## Crystals that contain tantalum: selection by mean nearest-neighbour distance

The aim was to find which of 9 crystals that contain tantalum had a mean nearest-neighbour distance of 2.173 Å, within 0.020 Å. The mean nearest-neighbour distance was calculated with PBEsol in the unnamed code for one candidate at a time. The following table gives the mean atomic mass of each candidate, which was known before the search began.

```
candidate   structure  mean atomic mass (u)
TiTaSi2          R-3m                 71.25
HfTaC2          P-3m1                 95.87
YTaO4          Pmn2_1                 55.64
TaNb3Se8         P2/m                 90.95
Ta2WCN2          P3m1                 97.63
TiTaCN          P-6m2                 63.71
LiTaP3HO10         C2                 27.61
LaTaO4           C2/c                 63.98
K2TaNbO6         Imm2                 44.80
```

Among crystals that contain tantalum, a higher mean atomic mass had been found mostly to go with a larger mean nearest-neighbour distance in earlier results. The search made use of this trend. Starting with YTaO4, the calculation gave 1.938 Å. The value lay below the target, so the search moved to a higher mean atomic mass. For TiTaSi2, with 71.25 u, the calculation gave 2.522 Å. By a linear estimate from the two latest results, the target corresponds to a mean atomic mass of about 61.92 u. The closest remaining candidate, TiTaCN at 63.71 u, yielded 2.183 Å. This crystal satisfied the requirement of 2.173 Å, and the search closed after three runs.